This section identifies which of 12 crystals of the NiAs type has a maximum zone-centre phonon frequency without LO shift of 644 cm⁻¹, within 20 cm⁻¹. The maximum zone-centre phonon frequency without LO shift is calculated for one candidate at a time with PBE in Quantum ESPRESSO.

Each candidate's volume per atom has been determined in earlier calculations. The values are as follows.

| candidate | volume per atom (Å³) |
|---|---|
| SiGe | 18.369 |
| LiCl | 17.025 |
| LiBr | 20.842 |
| TaN | 10.893 |
| MgTe | 26.671 |
| PtBi | 23.734 |
| BaO | 21.165 |
| GeSn | 25.194 |
| NiS | 13.382 |
| LiI | 27.106 |
| AlN | 8.655 |
| NbN | 10.909 |

The choice of candidates rests on a trend seen in earlier results for crystals of the NiAs type, where a larger volume per atom mostly comes with a lower maximum zone-centre phonon frequency without LO shift. MgTe is taken first and gives 298 cm⁻¹. As the result falls short of the target, the next candidate has a smaller volume per atom. This is NiS, at 13.382 Å³, which gives 274 cm⁻¹. The calculation for NiS contradicts the rule of thumb, moving the result away from the target. Other factors besides the volume per atom play a role, and the search continues. Since the result is too low, AlN is chosen next for its smaller volume per atom (8.655 Å³). Its calculation yields 774 cm⁻¹. By a linear estimate, the target corresponds to a volume per atom of about 9.884 Å³. TaN, whose volume per atom of 10.893 Å³ is nearest among the remaining candidates, yields 655 cm⁻¹. With its result inside the tolerance, this crystal is the one sought, and no further candidates are examined.